### Hf7V (P-6m2): finding the right biaxial strain in the (0001) plane for a target strain normal to the plane

Task: tune the biaxial strain in the (0001) plane until Hf7V (P-6m2) has a strain normal to the plane of 0.93 %, within 0.20 %. All runs are PET-OMAD-S in UPET. The available settings are limited to -2, -1, +1 and +2 %, and the answer must be sought among these.

The first run, at -2 %, gives 1.89 %.

With the value too high and knowing that a crystal that is stretched in a plane usually gets thinner across it, we step over to +1 %. That run gives -0.77 %.

The linear estimate says about -0.9 %. We ran the nearest available setting, -1 %, and got 0.88 %.

Close enough to 0.93 %, so we're done.